For GaN (zinc blende), the band gap should be 1.949 eV, within 0.006 eV. Which thickness of a film with (110) faces gives this? r2SCAN calculations in the unnamed plane-wave code are used to find out. Runs are possible only at 4.9, 8.1, 11.3 and 14.6 Å.

First run: 4.9 Å. Result: 1.585 eV. The first run sat at an end of the range. Its value was too low. So only the settings on one side are left. We try 11.3 Å next and get 1.933 eV. The last step helped, but more is needed. So the next run is at 14.6 Å. It gives 1.949 eV. The result is close enough to 1.949 eV. The search ends after three runs.